**Finding a crystal with the wanted mean nearest-neighbour distance among crystals of two elements**

We search 13 crystals of two elements for one with a mean nearest-neighbour distance of 2.2323 Å, within 0.0500 Å, and calculate each candidate in turn with PBEsol in Quantum ESPRESSO. The table lists the mean atomic mass of each candidate, which is already known.

```json
[
  {"candidate": "BaPd5", "structure": "P6/mmm", "mean atomic mass (u)": 112},
  {"candidate": "Ni3Pt", "structure": "Pmmm", "mean atomic mass (u)": 93},
  {"candidate": "NaSb", "structure": "P2_1/c", "mean atomic mass (u)": 72},
  {"candidate": "PdGe2", "structure": "I4/mcm", "mean atomic mass (u)": 84},
  {"candidate": "FeCo", "structure": "CsCl type", "mean atomic mass (u)": 57},
  {"candidate": "Nb2O5", "structure": "C2/c", "mean atomic mass (u)": 38},
  {"candidate": "V3Rh", "structure": "Pm-3n", "mean atomic mass (u)": 64},
  {"candidate": "PbTe", "structure": "WC type", "mean atomic mass (u)": 167},
  {"candidate": "Cu2S", "structure": "P4_32_12", "mean atomic mass (u)": 53},
  {"candidate": "B6As", "structure": "R-3m", "mean atomic mass (u)": 20},
  {"candidate": "PtIr", "structure": "R-3m", "mean atomic mass (u)": 194},
  {"candidate": "TaN", "structure": "rock salt", "mean atomic mass (u)": 97},
  {"candidate": "ZrP", "structure": "rock salt", "mean atomic mass (u)": 61}
]
```

Earlier results for crystals of two elements suggest a rule of thumb. If the mean atomic mass is higher, the mean nearest-neighbour distance is mostly larger as well, and this steers the search. The first candidate is Ni3Pt, and its mean nearest-neighbour distance comes out as 2.4680 Å. We need a lower result, so we take V3Rh, with a lower mean atomic mass of 64 u. The calculation gives 2.4283 Å. This is too high, so we move to a crystal with a lower mean atomic mass: Nb2O5, with 38 u. It gives 1.8619 Å. This is too low, so we move to a crystal with a higher mean atomic mass: ZrP, with 61 u. It gives 2.6164 Å. A straight line through the last two results puts the target at a mean atomic mass of about 49 u. Of the crystals left, Cu2S comes nearest, with 53 u. It gives 2.2623 Å. This crystal meets the target of 2.2323 Å, so the search ends after five runs.